# Picking one of the crystals of space group R3m by its mean nearest-neighbour distance

We search 14 crystals of space group R3m for a mean nearest-neighbour distance of 2.784 Å. The tolerance is 0.040 Å. Candidates are calculated one at a time with MACE-MPA-0 in MACE 0.3.16.

The table gives the known mean atomic mass of each candidate:

```
candidate,mean atomic mass (u)
Ba3TaNbO8,62.60
In5SbAs4,99.55
Sn3CO8,41.34
GaCuS2,49.35
HfSi4Ge4C,59.34
In4As2PN,81.76
Li4MgRh2Pb,58.14
Hg5Te4S,154.54
EuCO3,42.39
Si6GeC7,23.23
Mg2BiCl,73.26
Si4SnC5,29.11
TiN,30.94
VSi4C5,22.33
```

For crystals of space group R3m, mean atomic mass and mean nearest-neighbour distance tend to rise together. A higher mean atomic mass mostly means a larger mean nearest-neighbour distance. This trend steers the search. First candidate: Si6GeC7, with a mean nearest-neighbour distance of 1.907 Å. Too low. The next choice is In5SbAs4, whose mean atomic mass is higher, at 99.55 u. Its result is 2.696 Å. We are below the target. We pick a crystal with a higher mean atomic mass. That is Hg5Te4S, with 154.54 u, and it gives 2.796 Å. This crystal is the one sought. The search took three runs.